Here the question is which of 12 crystals that contain hafnium has a transverse speed of sound of 3.86 km/s, within 0.05 km/s. To answer it, I calculate the transverse speed of sound with SevenNet-l3i5 in SevenNet, one crystal at a time.

The mean atomic mass of each candidate is already known and is listed below.

| candidate | structure | mean atomic mass (u) |
|---|---|---|
| Hf3CrMo2N6 | P3m1 | 72.0 |
| HfMnO3 | R3c | 56.3 |
| Zr2HfTiN4 | C2 | 58.1 |
| La2Hf2O7 | Cmc2_1 | 67.9 |
| SrHf2CdO6 | Fm-3m | 65.3 |
| HfGeO3 | cubic perovskite | 59.8 |
| HfMo2N3 | P6_3/mmc | 68.7 |
| HfNiO3 | R-3 | 57.0 |
| Hf3V3Al6C10 | P-3m1 | 44.1 |
| Hf3VO8 | C2/m | 59.5 |
| Zr3Hf3O2 | P321 | 105.1 |
| Zr3HfTi2N6 | P-3m1 | 52.7 |

Earlier results on crystals that contain hafnium link a higher mean atomic mass to a lower transverse speed of sound in most cases, and I rely on that when picking candidates.

For La2Hf2O7, the first crystal I calculate, the result is 2.71 km/s. Too low, so the next candidate should have a lower mean atomic mass. I pick Hf3V3Al6C10, with 44.1 u, which gives 4.28 km/s. From the last two results, a straight line suggests a mean atomic mass near 50.5 u. I take Zr3HfTi2N6, the nearest of those left at 52.7 u, and obtain 4.02 km/s. A linear estimate based on the last two results points to a mean atomic mass of about 58.0 u. With 58.1 u, Zr2HfTiN4 is the closest candidate left. It gives 3.89 km/s. With this crystal I have found the one with 3.86 km/s, after four runs in all.